A crystal with the wanted Debye temperature among crystals of three elements

Goal: among 12 crystals of three elements, find one with a Debye temperature of 519 K (tolerance 10 K). Each candidate is calculated separately in UPET 0.3.1 at the PET-MAD-S 1.6 level.

Listed here: mean nearest-neighbour distance for every candidate, taken from earlier calculations.

| candidate | mean nearest-neighbour distance (Å) |
|---|---|
| NaYF4 (R-3m) | 2.2573 |
| W2SiGe (P-6m2) | 2.5160 |
| CaMoO3 (cubic perovskite) | 2.1262 |
| BaMo3Te3 (P6_3/m) | 2.8690 |
| SiGe8Sn (Cm) | 2.4557 |
| HfMo2N3 (P-6m2) | 2.2074 |
| Al5Sb4P (Imm2) | 2.5601 |
| Na3SI (Pm-3m) | 2.8611 |
| TaIrGe (half-Heusler) | 2.5960 |
| Y3SeS2 (Immm) | 2.7658 |
| Li2Ag3Au3 (P-6m2) | 2.8186 |
| K4Se5S (Cm) | 2.6998 |

For crystals of three elements, earlier results link a larger mean nearest-neighbour distance with a lower Debye temperature in most cases. Candidates are picked with this in mind. Beginning with HfMo2N3 gives 594 K. Since the value is too high, a crystal with a larger mean nearest-neighbour distance is chosen next. This is SiGe8Sn, with 2.4557 Å, and it gives 308 K. By a straight-line estimate the target lies at a mean nearest-neighbour distance of about 2.2725 Å. Next is NaYF4 (2.2573 Å), the closest left: 429 K. Closest so far: HfMo2N3, at 594 K. The search rule and the results point to a mean nearest-neighbour distance from 2.2074 Å to 2.2573 Å for the wanted crystal, and no untried candidate has one in that range. Search closed after three runs with no crystal found.